Finding the biaxial strain in its plane that gives GeS (single layer) a target effective electron mass

We search for the biaxial strain in its plane that brings the effective electron mass of GeS (single layer) to 0.47 mₑ within 0.01 mₑ, using GLLB-SC in GPAW. The crystal structures stem from an earlier r2SCAN relaxation. Runs are available at -2.4, -1.2, 0, +1.2 and +2.4 % and at no other setting.

The first run, at 0 %, gives 0.43 mₑ. This is too low, and one run does not show which way to go, so we try +1.2 % next. It gives 0.48 mₑ. With this the search reaches 0.47 mₑ within the tolerance and stops. From an interpolation between the runs, we estimate that +0.96 % gives exactly 0.47 mₑ.